### Finding the share of Se replaced by S that gives Ga2CuPSe2 (I-4m2) a chosen Debye temperature

This section looks for the share of Se replaced by S at which Ga2CuPSe2 (I-4m2) has a Debye temperature of 377.31 K. A deviation of 3.00 K is allowed. The calculations use r2SCAN in the unnamed plane-wave code. The calculations can only be done at 0, 25, 50, 75 and 100 %.

The first run, at 25 %, gives 342.64 K.

This is too low. One result is not enough to tell which way to change the setting. I therefore tried 75 %, which gives 375.93 K. This value is close enough to 377.31 K. No further runs are needed.